# Al6P5N (P31m): finding the biaxial strain in the (0001) plane for a given volume per atom

We seek the biaxial strain in the (0001) plane at which Al6P5N (P31m) has a volume per atom of 19.656 Å³ (tolerance 0.050 Å³). The volume per atom is calculated with PBE, using SIESTA 5.4.2. The runs are restricted to -1.2, 0, +1.2 and +2.4 %, and no other settings are available.

Starting at 0 %, the calculation gives 18.916 Å³.

The current result is too low. Given that stretching a crystal usually gives it more volume, +1.2 % is the sensible next choice, and it yields 19.268 Å³.

A straight line through the last two runs reaches the target at about +2.5 %. The nearest available setting is +2.4 %, which gives 19.625 Å³.

That is close enough to the target, so we stop here.